Searching crystals of space group P3m1 that contain arsenic for a wanted longitudinal speed of sound

Among 8 crystals of space group P3m1 that contain arsenic, which one has a longitudinal speed of sound close to 4.8 km/s? We accept anything within 0.1 km/s. Each run is a PBEsol calculation in SIESTA 5.4.2.

One thing is known in advance: the mean atomic mass. This table gives it for each candidate.

| candidate | mean atomic mass (u) |
|---|---|
| Al3As2P | 44 |
| AlB2As3 | 46 |
| Al3SbAsP | 51 |
| GaInAs2 | 84 |
| AlGa2SbAs2 | 73 |
| In3AsP2 | 80 |
| Al3AsP2 | 36 |
| AlGaSbAs | 73 |

Earlier results for crystals of space group P3m1 that contain arsenic show a trend. Those with a higher mean atomic mass mostly have a lower longitudinal speed of sound. We use this to guide the choice. The search begins with Al3As2P. Its longitudinal speed of sound is 6.4 km/s. The value is above the target. Next comes a crystal with a higher mean atomic mass: AlGaSbAs, at 73 u. Its result is 4.8 km/s. That result falls inside the tolerance. The search ends here with this crystal, after two runs.